## Search among crystals that contain boron for a target formation energy

Among 13 crystals that contain boron, one with a formation energy of -2.804 eV/atom, within 0.100 eV/atom, was sought. Each candidate was calculated in turn with PBE+U in VASP 6.6.1. The table below lists the known mean atomic mass of each candidate.

```
candidate,structure,mean atomic mass (u)
NiBF5,P4/n,23.5
Gd2VB2,Pnma,77.4
MnB4O7,Pmn2_1,17.5
Sr3Mn3B2O12,P-62m,32.1
CaVB2O6,P-1,20.9
SmFeB3O7,Cmme,29.2
Co3BSbO7,Cm,35.1
GdReB4,Pbam,64.5
Eu4Fe3B6,R-3m,64.6
NiPbBO4,Ccc2,48.7
GdWB4,Pbam,64.1
SmEuB12,Fm-3m,30.9
EuPd4B4,P4_2/n,69.0
```

The choice was guided by earlier results for crystals that contain boron, in which a higher mean atomic mass mostly went with a higher formation energy.

For Sr3Mn3B2O12, the first candidate, the formation energy came out as -2.524 eV/atom.

Being too high, the result pointed to a lower mean atomic mass. SmFeB3O7 (29.2 u) was calculated next and gave -2.883 eV/atom.

That result was within the tolerance, and the search among the crystals ended with this one.